Tuning the mean nearest-neighbour distance of Al4GaP4N (Imm2) by strain along [001] under uniaxial stress

The task is to find the strain along [001] under uniaxial stress at which Al4GaP4N (Imm2) has a mean nearest-neighbour distance of 2.1888 Å, within 0.0004 Å. The runs use r2SCAN in VASP. Runs can be made only at -2, -1, 0, +1 and +2 %. Settings in between cannot be run.

At 0 %, the first run gives 2.1869 Å. Because stretching a crystal usually moves its atoms apart and the current value is too low, the next setting to try is +1 %. This yields 2.1890 Å.

The tolerance is met. The search stops here. Exactly 2.1888 Å lies at roughly +0.90 %, by interpolation between the runs.